This part looks for the biaxial strain in the (10-10) plane that gives Li7NbO6 (R3) a density of 3.04 g/cm³, within 0.01 g/cm³. All runs use PET-OMAD-S in UPET 0.3.1. We can only run the calculation at 0, +1, +2 and +3 %.

At 0 %, the first run gives 3.08 g/cm³. With the value too high at this point, the physics helps: stretching a crystal usually lowers its density. Following that, the next setting is +2 %, which gave 3.00 g/cm³. A linear estimate based on the last two runs gives about +1.0 %. The closest available choice is +1 %, which yields 3.04 g/cm³. That is inside the tolerance for a target of 3.04 g/cm³, so we stop after three runs.